Using CHGNet 0.3.0 in the chgnet package, we searched for the biaxial strain in the (001) plane at which the volume per atom of GaN (zinc blende) equalled 11.781 Å³ within 0.010 Å³. Only -2.4, -1.2, 0, +1.2 and +2.4 % were open to calculation, so the answer had to be chosen from among these values.

A first run was made at 0 %. It gave 11.665 Å³. The result so far was too low. Since stretching a crystal usually gives it more volume, the next run used +1.2 %, which gave 11.730 Å³. The linear estimate from the last two runs was about +2.1 %. The closest setting available was +2.4 %, and it gave 11.784 Å³. This fell within the tolerance, so the search was complete after three runs.

Each of the runs above appears in the table below, listed in the order of calculation.

```
strain (%)  volume per atom (Å³)
0                         11.665
1.2                       11.730
2.4                       11.784
```